The minimum direct gap of HgTe (wurtzite) is to be brought to 0.61 eV (tolerance 0.04 eV) by varying the thickness of a film with (10-10) faces. Each run uses HSE03 in VASP. All structures had been relaxed with PBEsol prior to the calculations. Available settings for the runs: 4, 8, 12 and 16 Å. No other values can be run.

Run 1, at 4 Å, gives 1.44 eV.

The starting setting was the end of the available range, and its value was too high. The search can move in one direction only. Next: 12 Å, giving 0.83 eV.

Still short of the target. Next run further on, at 16 Å: 0.62 eV.

That meets the target 0.61 eV within tolerance. Search stopped after three runs.